This search asks which of 11 crystals of space group P3m1 has a minimum direct gap of 1.210 eV, within 0.070 eV. We calculate the minimum direct gap with HSE06@PBE in GPAW 26.7.0, one candidate at a time. Before these calculations, we relax all crystal structures with PBE.

The table below lists the mean atomic mass of each candidate, which is already known.

```json
[
  {"candidate": "In6AsP5", "mean atomic mass (u)": 77},
  {"candidate": "Mg2PCl", "mean atomic mass (u)": 29},
  {"candidate": "Ga6AsP5", "mean atomic mass (u)": 54},
  {"candidate": "Al2InAs3", "mean atomic mass (u)": 66},
  {"candidate": "Zn3HgSe4", "mean atomic mass (u)": 89},
  {"candidate": "Zn3Cd5SeS7", "mean atomic mass (u)": 66},
  {"candidate": "YBiO3", "mean atomic mass (u)": 69},
  {"candidate": "CsAu3SbCl", "mean atomic mass (u)": 147},
  {"candidate": "Zn2TeSe", "mean atomic mass (u)": 84},
  {"candidate": "Al6AsP5", "mean atomic mass (u)": 33},
  {"candidate": "Mg2PBr", "mean atomic mass (u)": 40}
]
```

In earlier results, crystals of space group P3m1 whose mean atomic mass is higher mostly show a minimum direct gap that is smaller. The choice of candidates relies on this.

1. Mg2PBr comes first and gives a minimum direct gap of 2.618 eV.
2. Too high, so we choose Zn3HgSe4, whose mean atomic mass is higher at 89 u. Its result is 0.978 eV.
3. From a straight line through the last two points, the target lies at a mean atomic mass near 82 u. The nearest remaining crystal, Zn2TeSe at 84 u, returns 1.216 eV.

The answer is Zn2TeSe, which gives 1.216 eV and so meets the target.